Picking a crystal by maximum atomic spin moment from crystals that contain sulfur

Target: a maximum atomic spin moment of 0.77 μB (tolerance 0.10 μB) among 11 crystals that contain sulfur. I run PBEsol in FLEUR on one candidate after another. I did not relax the structures with the method used for these numbers. They were relaxed with PBE first. From earlier calculations I already have the density of states near the Fermi level of each candidate:

<table>
<tr><th>candidate</th><th>structure</th><th>DOS within 0.2 eV of the Fermi level (states/eV per atom)</th></tr>
<tr><td>TbS</td><td>rock salt</td><td>4.8</td></tr>
<tr><td>V2SeS</td><td>P-6m2</td><td>0.9</td></tr>
<tr><td>VSi2BiS2</td><td>P4mm</td><td>0.5</td></tr>
<tr><td>ErS</td><td>NiAs type</td><td>7.7</td></tr>
<tr><td>TiCrS2</td><td>P-3m1</td><td>0.8</td></tr>
<tr><td>NdS</td><td>rock salt</td><td>7.2</td></tr>
<tr><td>NiS</td><td>rock salt</td><td>0.7</td></tr>
<tr><td>HoS</td><td>rock salt</td><td>8.1</td></tr>
<tr><td>ErS</td><td>rock salt</td><td>7.5</td></tr>
<tr><td>CaNiSO</td><td>Pmmm</td><td>0.6</td></tr>
<tr><td>Co2SO</td><td>R-3m</td><td>1.8</td></tr>
</table>

Earlier results for crystals that contain sulfur show that those with a higher density of states near the Fermi level mostly have a larger maximum atomic spin moment. I use this to choose the next candidate. First candidate: TbS. Its maximum atomic spin moment comes out as 5.66 μB. The result is too high. Next is VSi2BiS2, with a density of states near the Fermi level of 0.5 states/eV per atom, which is lower. It gives 0.83 μB. This is the crystal I was looking for, and the search ends after two runs.